## Pressure needed for a given Fermi velocity in NbS (NiAs type)

The aim is to find the pressure at which NbS (NiAs type) has a Fermi velocity of 5.39 ×10⁵ m/s, within 0.01 ×10⁵ m/s. Method: r2SCAN in the unnamed plane-wave code. The search is limited to 0, 2.5, 5 and 7.5 GPa, as runs at other settings are not possible.

The search starts at 0 GPa, with a result of 5.35 ×10⁵ m/s.

Starting at the extreme setting left a value that is too low. Every remaining setting lies on one side. The next run uses 2.5 GPa and gives 5.40 ×10⁵ m/s.

This is within the tolerance of the target, so the search ends.

An interpolation between the runs gives about 2.00 GPa for exactly 5.39 ×10⁵ m/s.